**The band gap of crystals of space group R-3 and the choice of a suitable crystal**

Using r2SCAN in GPAW 26.7.0, the band gap is calculated for one candidate after another, in order to find which of 11 crystals of space group R-3 reaches 3.80 eV within 0.20 eV. For each candidate, the volume per atom has already been calculated. The values are as follows.

| candidate | volume per atom (Å³) |
|---|---|
| Ge | 20.902 |
| Li3SbS3 | 21.239 |
| ScInO3 | 12.213 |
| Mg3WO6 | 10.916 |
| LiNbO3 | 11.155 |
| CaZnC2O6 | 10.712 |
| NbAl10W | 15.573 |
| MgNi4S6 | 14.711 |
| MnZnC2O6 | 9.822 |
| MgCdC2S6 | 19.240 |
| LuScB2S6 | 20.037 |

The choice is guided by earlier results for crystals of space group R-3: where the volume per atom is larger, the band gap mostly takes a smaller value.

Starting with MgCdC2S6, the calculated band gap is 1.13 eV.

The result lies below the target. The next choice is therefore ScInO3, whose volume per atom of 12.213 Å³ is smaller. Its result is 3.91 eV.

This crystal is therefore the one sought, and the search ends.